Target: mean nearest-neighbour distance of 2.4657 Å for PdIrGe (P4/nmm), within 0.0030 Å. Setting to vary: thickness of a film with (100) faces. Calculations with PBE in GPAW 26.7.0. The available settings are 3.9, 5.8, 7.8 and 9.7 Å. Nothing in between can be run.

Run 1, at 5.8 Å, gives 2.4825 Å. Over the target. A second setting is needed, 3.9 Å. Result is 2.5187 Å. Direction was wrong. Other side, 7.8 Å, gives 2.4780 Å. Closer, still short. Further to 9.7 Å. Result: 2.4663 Å. That is within the tolerance. We stop here.